# MoS2 (P6_3/mmc): setting the density by pressure

The question is which pressure brings the density of MoS2 (P6_3/mmc) to 5.587 g/cm³, within 0.050 g/cm³. Calculations with PBE+D3(BJ) in GPAW 26.7.0 answer it. The set of possible settings is limited to 0, 2, 4 and 8 GPa.

First setting: 0 GPa. Result: 5.134 g/cm³. So far the result is too low. Since pressure raises the density, the next setting is 4 GPa. It gave 5.450 g/cm³. Right direction, too small a step. The next setting is 8 GPa. It yields 5.676 g/cm³. The results for 4 GPa and 8 GPa straddle 5.587 g/cm³. These settings are neighbours. Neither result is close enough. 8 GPa gives the nearest value, 5.676 g/cm³. A straight line between the two results meets the target near 6.4 GPa.

The runs are collected below. They are listed in the order they were carried out.

\begin{tabular}{lr}
\hline
pressure (GPa) & density (g/cm³) \\
\hline
0 & 5.134 \\
4 & 5.450 \\
8 & 5.676 \\
\hline
\end{tabular}